Using VASP 6.6.1 at the PBE level, we searched for the biaxial strain in the (0001) plane giving MnSnO3 (R-3) a volume per atom of 12.598 Å³, within 0.040 Å³. The settings open to us are limited to -3, -1.5, 0, +1.5 and +3 %.

Starting at 0 %, we obtain 12.422 Å³. Because stretching a crystal usually gives it more volume, a result that is too low calls for a move towards +1.5 %. That run gives 12.604 Å³. That meets the tolerance, and the search finishes after two runs. An interpolation puts exactly 12.598 Å³ at about +1.45 %.